Calculations with PBEsol, carried out in VASP for one candidate after another, are used to find which of 10 films with (11-20) faces has an ionisation energy of 6.3 eV within 0.1 eV. As a starting point, the band gap of each candidate is taken from earlier calculations and shown in the table.

\begin{tabular}{lrrr}
\hline
candidate & crystal structure & film & band gap (eV) \\
\hline
Zn2TeS(11-20) & R3m & 4.0 Å & 2.6 \\
GaIn2As3(11-20) & P3m1 & 8.4 Å & 0.9 \\
CdTe(11-20) & wurtzite & 13.8 Å & 1.4 \\
Al4InSb5(11-20) & R3m & 4.4 Å & 1.3 \\
MgZnCd2S4(11-20) & P3m1 & 4.0 Å & 2.8 \\
MgZn2CdO4(11-20) & P3m1 & 8.3 Å & 1.1 \\
Al3As2P(11-20) & P3m1 & 9.9 Å & 0.7 \\
ScZnAlO4(11-20) & R3m & 4.9 Å & 2.4 \\
Ga2CS(11-20) & R3m & 10.5 Å & 1.0 \\
Ge4SnTe4S(11-20) & R3m & 4.2 Å & 0.7 \\
\hline
\end{tabular}

Among films with (11-20) faces, a larger band gap has mostly gone together with a higher ionisation energy in earlier results, and the search makes use of this.

Calculated first, Al3As2P(11-20) has an ionisation energy of 5.5 eV. This is too low, so a crystal with a larger band gap comes next: ScZnAlO4(11-20), with 2.4 eV. It gives 5.9 eV. The result lies below the target. The next candidate therefore has a larger band gap, namely MgZnCd2S4(11-20) at 2.8 eV, and gives 6.3 eV. This crystal is the one sought, and the search ends after three runs.